**Screening crystals that contain gallium for a crystal with a given effective electron mass**

Target: an effective electron mass of 0.550 mₑ, with a tolerance of 0.020 mₑ. Candidates: 12 crystals that contain gallium. Each is calculated in turn with r2SCAN in VASP 6.6.1.

For each candidate, the band gap from earlier calculations is listed here.

| candidate | band gap (eV) |
|---|---|
| LaGaO3 (cubic perovskite) | 3.874 |
| Al2GaIn3Sb6 (P31m) | 0.477 |
| AlGa3Sb2As2 (Pmm2) | 0.572 |
| Al3Ga3In2As8 (C2) | 0.927 |
| Ga2CdGeAs4 (I-42m) | 0.419 |
| Ga3InSbP3 (Cm) | 0.806 |
| AlGaIn2S6 (P-6m2) | 0.759 |
| AlGa2Sb3 (Cm) | 0.598 |
| AlGaInP3 (P3m1) | 1.508 |
| Sc3AlGa2N6 (Cm) | 2.619 |
| Ga5P4N (Imm2) | 0.619 |
| GaIn5As3P3 (Cm) | 0.603 |

Earlier results for crystals that contain gallium point to a trend. A larger band gap mostly comes with a larger effective electron mass, so we pick candidates accordingly. For AlGa2Sb3, the first crystal calculated, the effective electron mass is 0.048 mₑ. That's too low, so next is a crystal with a larger band gap: Sc3AlGa2N6, at 2.619 eV. It gives 0.350 mₑ. The result is below the target, which points to a crystal with a larger band gap. For LaGaO3, with a band gap of 3.874 eV, the value obtained is 0.598 mₑ. The search ends here without a match. Going by the results so far and the rule that guided the search, the crystal we want should have a band gap between 2.619 eV and 3.874 eV, but none of the untried candidates falls in that range. The closest result came from LaGaO3, at 0.598 mₑ.